# Setting the lattice parameter c of TaVTe8 (P422) through the share of Te replaced by Se

Calculations with PBE, carried out in VASP, are used to find the share of Te replaced by Se at which TaVTe8 (P422) has a lattice parameter c of 6.91 Å, to within 0.03 Å. At settings other than 0, 37.5, 50, 87.5 and 100 %, no runs could be done.

At 50 %, the first calculation yields 6.64 Å. As the value is too low and its dependence on the setting is not yet known, a second calculation is performed at 100 %. It yields 6.41 Å. The result moved away from the target. A run on the other side, at 37.5 %, yields 6.75 Å. A straight line fitted through the two latest points meets the target near 8 %. The closest setting available, 0 %, yields 6.91 Å. With this value the tolerance is met, and the search is complete.